Finding the biaxial strain in the (001) plane that gives CaF2 (fluorite) a set minimum direct gap

Search over biaxial strain in the (001) plane for CaF2 (fluorite): the minimum direct gap should come to 7.397 eV within 0.020 eV. Calculations: PBE, VASP 6.6.1. Calculations can be done at -1, 0, +1 and +2 % only.

Run 1 at 0 % yields 7.356 eV. Too low. One run does not show which way to go, so a second run is made at +2 %: 7.032 eV. That went the wrong way. Trying -1 % instead gives 7.404 eV. That lies close enough to the target of 7.397 eV, and the search stops here after three runs.

Runs, in the order made:

```
strain (%),minimum direct gap (eV)
0,7.356
2,7.032
-1,7.404
```